## Searching crystals of space group P4/nmm for a chosen maximum zone-centre phonon frequency without LO shift

The question was which of 10 crystals of space group P4/nmm had a maximum zone-centre phonon frequency without LO shift of 571.20 cm⁻¹, within 10.00 cm⁻¹. We calculated the maximum zone-centre phonon frequency without LO shift one candidate at a time, with PBEsol in the unnamed code. What we knew going in was the mean atomic mass of each candidate, shown below.

```
candidate,mean atomic mass (u)
LiNiBC,22.11
ZrTiSi,55.73
LiZnSb,64.69
TiCu,55.71
YAlPt2P,107.40
SrCuSeF,62.28
TaVN,81.97
YTiSn,85.16
TiPdSi,60.79
ZrPtGe2,107.89
```

We relied on a trend from earlier results for crystals of space group P4/nmm: a higher mean atomic mass mostly came with a lower maximum zone-centre phonon frequency without LO shift. The first candidate was ZrPtGe2, and its maximum zone-centre phonon frequency without LO shift came out as 228.61 cm⁻¹. The value was too low. Next came TaVN, a crystal with a lower mean atomic mass (81.97 u), and it gave 566.60 cm⁻¹. That matched the target of 571.20 cm⁻¹, and the search ended after two runs.